## Finding the thickness of a film with (10-10) faces that gives AlAs (wurtzite) a chosen band gap

We want the thickness of a film with (10-10) faces at which AlAs (wurtzite) has a band gap of 2.27 eV. A deviation of up to 0.03 eV is acceptable. The calculations use HSE06@PBE in GPAW 26.7.0. The crystal structures were relaxed beforehand with r2SCAN. Runs are available only at 3.5, 7, 10.5 and 14 Å.

The search starts at 3.5 Å, which gives 3.27 eV.

The first run used an extreme setting. Its value is too high. Only settings on one side remain. The next run uses 10.5 Å. It gives 2.28 eV.

That result is close enough to the target of 2.27 eV. The search stops here.